Among 10 crystals of two elements, we look for a band gap of 0.84 eV with a tolerance of 0.09 eV. The band gap of each candidate is calculated with r2SCAN+D3(BJ)-ATM in the unnamed plane-wave code, one at a time.

From earlier calculations, the formation energy of every candidate is already known:

| candidate | structure | formation energy (eV/atom) |
|---|---|---|
| TaC | zinc blende | −0.24 |
| HfSe2 | P2_1/c | −1.41 |
| MoS2 | R3m | −1.06 |
| InSe | P6_3/mmc | −0.67 |
| Ta5Te2 | I4/mmm | −0.22 |
| Ag2Sn | antifluorite | 0.19 |
| GaS | zinc blende | −0.24 |
| La2O3 | P-3m1 | −3.72 |
| SnO2 | Pbcn | −1.90 |
| ThAs | CsCl type | −1.28 |

The choice is guided by earlier results for crystals of two elements. In these, the crystals with a higher formation energy mostly have a smaller band gap.

The first calculation is for Ag2Sn and gives 0.00 eV. This is too low, so the next candidate should have a lower formation energy. We take InSe, whose formation energy is −0.67 eV/atom. It gives 0.88 eV. No further crystals need to be checked, because this result is within the tolerance. This crystal is the one that was looked for.